Selection of a crystal with a given Debye temperature from a set of crystals that contain aluminium

Calculations with PET-OMAD-S in UPET 0.3.1 are used to find, among 11 crystals that contain aluminium, a crystal whose Debye temperature equals 790 K to within 20 K. Only one candidate is calculated at a time. Values of mean nearest-neighbour distance from earlier calculations are given below for all candidates.

```
candidate          structure  mean nearest-neighbour distance (Å)
ZnAl2Te4                 I-4                               2.6362
Al2GaSb2P               P3m1                               2.5063
Sc3AlN4                 Imm2                               2.0447
Al2Pd3                I4/mmm                               2.5495
Li2AlGaSe4               I-4                               2.4308
TiAl2               fluorite                               2.6626
Al6Sb3AsP2              Pmm2                               2.5042
Al5In3Sb3As2P3            Pm                               2.4804
GaAl3N4                I-42m                               1.9009
AlIn2BSb4                 Cm                               2.5161
AlCuAg          half-Heusler                               2.5255
```

Among crystals that contain aluminium, earlier results indicate that the Debye temperature is mostly lower where the mean nearest-neighbour distance is larger. This trend was used in selecting candidates. Starting with Al2Pd3, a value of 277 K is obtained. As the value falls short of the target, a candidate with a smaller mean nearest-neighbour distance is chosen, namely Sc3AlN4 (2.0447 Å), which yields 658 K. With the result below the target, GaAl3N4 is selected next for its smaller mean nearest-neighbour distance of 1.9009 Å. This yields 788 K. As this value lies within the tolerance of the target, the search among the crystals was concluded with this candidate.